**Search over strain along [010] under uniaxial stress for the volume per atom of MgCu2SiSe2S2 (Fmm2)**

MgCu2SiSe2S2 (Fmm2), volume per atom. Want 19.59 Å³, within 0.01 Å³. Will scan strain along [010] under uniaxial stress. LDA calculations in CP2K. Settings are limited to 0, +1, +2 and +3 %. Other values cannot be run.

First calculation at 0 % gives 19.50 Å³. Value too low at this point. Stretching a crystal usually gives it more volume, so we try +2 % next. The run gives 19.63 Å³.

By a straight line through the last two points, the target lies at about +1.4 %. The run at +1 %, the closest setting available, gives 19.57 Å³. The search ends here. The results for +1 % and +2 % bracket 19.59 Å³, but both miss the tolerance. +1 % comes closest with 19.57 Å³. A line through the two results hits 19.59 Å³ near +1.3 %.